Sought: one of 11 crystals that contain aluminium with a band gap of 2.4 eV, within 0.1 eV. Candidates are calculated one at a time with WC in Quantum ESPRESSO 7.5. The structures used here were relaxed with r2SCAN in advance.

For all candidates the mean atomic mass is known and listed below.

| candidate | structure | mean atomic mass (u) |
|---|---|---|
| La2Al3BiO9 | P-3m1 | 47.45 |
| BaZrAl2O6 | I-42m | 37.85 |
| RbAlC2O6 | R-3 | 23.25 |
| Sc3Al2InN6 | Cm | 32.31 |
| CaAlIn | Imma | 60.63 |
| Al3Pt2 | P-3m1 | 94.22 |
| ScAlInN3 | P3m1 | 38.13 |
| Al2CuAgTe4 | I-4 | 91.97 |
| Nb3AlAgMo3 | Pmm2 | 87.68 |
| Sc5Al3N8 | P-6m2 | 26.11 |
| AlWO4 | Cmmm | 45.80 |

Among crystals that contain aluminium, those with a higher mean atomic mass have mostly had a smaller band gap in earlier results, and the search uses this.

For Al3Pt2, the first candidate, the band gap is 0.0 eV. The result lies below the target, so La2Al3BiO9 is tried next, as its mean atomic mass is lower (47.45 u). It gives 2.9 eV. The last two results, joined by a straight line, suggest a mean atomic mass of about 55.51 u. The nearest candidate still available is CaAlIn at 60.63 u. It gives 0.0 eV. The three runs ended without a result for 2.4 eV. No untried candidate has a mean atomic mass between 47.45 u and 60.63 u, the range in which the results and the search rule place the wanted crystal. The closest was La2Al3BiO9, with 2.9 eV.